## Finding the biaxial strain in the (001) plane that gives Hf2VAlO8 (I-4) a chosen mean nearest-neighbour distance

Calculations with PBE in GPAW 26.7.0 determine the biaxial strain in the (001) plane that brings the mean nearest-neighbour distance of Hf2VAlO8 (I-4) to 1.848 Å within 0.002 Å. Of all settings, only 0, +1.2, +2.4 and +3.6 % can be used for runs.

First run at +1.2 % gives 1.859 Å.

As stretching a crystal usually moves its atoms apart, a value that is too high points to 0 %. That run gives 1.847 Å.

That matches 1.848 Å within tolerance, and the search stops here, after two runs.